Which pressure gives BiClO (P4/nmm) a minimum optical phonon frequency of 71.3 cm⁻¹, to within 0.8 cm⁻¹? This is determined by calculations with PBE+D3(BJ) in VASP. The choice of setting is restricted to 0, 2, 4 and 6 GPa.

The search begins at 0 GPa, which gives 69.7 cm⁻¹. Too low at the extreme setting, so the next run moves inward. At 2 GPa the result is 73.9 cm⁻¹. The search ends without a match. Interpolating linearly between 0 GPa and 2 GPa puts 71.3 cm⁻¹ near 0.8 GPa, but no available setting lies there. 0 GPa comes closest, at 69.7 cm⁻¹.